I looked for the pressure at which the lattice parameter b of Si3C2 (Imm2) comes to 2.81 Å, within 0.01 Å, using PBE in VASP. The available settings for runs are 0, 5, 10, 15 and 20 GPa, and no others.

I started at 0 GPa, which gives 2.88 Å. The value so far is too high. Since pressure usually shortens the lattice parameters, the next run was 10 GPa, which gave 2.81 Å. The target is met at 10 GPa, with 2.81 Å, after two runs in total.